# Finding the volume per atom at which CoSi (CsCl type) reaches a chosen pressure

Our question concerns CoSi (CsCl type): what volume per atom brings its pressure to 155 GPa, give or take 30 GPa? To find out, we run PBE calculations in VASP 6.6.1. For this task, the runs have been set up at 7.229, 8.786, 9.144, 10.129 and 10.742 Å³ and at no other settings.

Our first run is at 10.742 Å³, and it comes out at 0 GPa. Since the value is too low and a smaller volume means a higher pressure, there is no need to test settings on the other side. The next run, at 10.129 Å³, produces 14 GPa. That moved us towards the target without reaching it, so the next run is further on, at 9.144 Å³. It gives 50 GPa. Fitting a straight line through the last two runs, we expect the target at about 6.27 Å³, so the next run is at 7.229 Å³, the nearest possible setting. It gives 212 GPa. Since the results at 7.229 Å³ and 9.144 Å³ bracket the target, the next run is at 8.786 Å³, in between, and gives 68 GPa. The search ends without a match. The neighbouring settings 7.229 Å³ and 8.786 Å³ give results on either side of the target of 155 GPa, but neither falls within the tolerance. The closer of the two is 7.229 Å³, with 212 GPa, and a straight line between the two results would reach the target at about 7.85 Å³.